Screening of crystals of space group Amm2 for bulk modulus

Which of 12 crystals of space group Amm2 has a bulk modulus of 64 GPa, within 6 GPa? The bulk modulus is calculated for one candidate at a time with PET-OMat-S in UPET. Earlier calculations give the following volumes per atom for the candidates.

\begin{tabular}{lr}
\hline
candidate & volume per atom (Å³) \\
\hline
W3MoSi7Ge & 13.864 \\
Cd3CoSe3S & 26.602 \\
Ti3Co2NiSi3 & 13.044 \\
Na6SbPTe8 & 31.545 \\
Hf3NbO8 & 11.154 \\
TiMn5Sn2 & 14.560 \\
GaIn3P4 & 25.016 \\
GaCu4Ag2Sn & 15.261 \\
W2Si3Ge & 14.084 \\
Cr3Pt2Re3 & 14.079 \\
Sc2Zr4GaTe2 & 21.909 \\
Ti3Co2PtSi2Ge & 13.963 \\
\hline
\end{tabular}

Candidates are selected according to a trend among crystals of space group Amm2: earlier results show that a larger volume per atom mostly goes with a lower bulk modulus.

Calculation begins with Cd3CoSe3S, whose bulk modulus is 48 GPa. Too low, so the search turns to a smaller volume per atom, choosing GaIn3P4 (25.016 Å³), which gives 62 GPa. This meets the target of 64 GPa within the tolerance, so the crystal is the one looked for.